Goal: find the strain along [1-100] under uniaxial stress at which W3MoS8 (P-6m2) has a volume per atom of 17.424 Å³ (±0.010 Å³). All runs used PBE+D3(BJ) in the unnamed plane-wave code. Runs are only available at -0.5, 0, +0.5 and +1 %.

I started at 0 % and got 17.403 Å³.

Since stretching a crystal usually gives it more volume and the value so far is too low, +1 % is the next setting to try. It gives 17.518 Å³.

The target lies between the results at 0 % and +1 %, so next is +0.5 %: 17.460 Å³.

There is no setting that hits 17.424 Å³. It falls between the results of the adjacent settings 0 % and +0.5 %, both outside the tolerance. Closest: 0 %, with 17.403 Å³. By linear interpolation the target corresponds to about +0.18 %.